Finding the biaxial strain in the (001) plane that gives Fe2Co (Fmmm) a chosen mean nearest-neighbour distance

This section searches for the biaxial strain in the (001) plane that gives Fe2Co (Fmmm) a mean nearest-neighbour distance of 2.4430 Å, within 0.0030 Å, using PBE in Quantum ESPRESSO. In this workflow the setting can take the values -3, -2, -1 and 0 % and nothing in between.

The first run, at 0 %, gives 2.4525 Å.

The current value is too high. Since stretching a crystal usually moves its atoms apart, the next setting has to lie on the side that corrects this, which is -1 %. It gives 2.4445 Å.

The result is within the tolerance, which ends the search.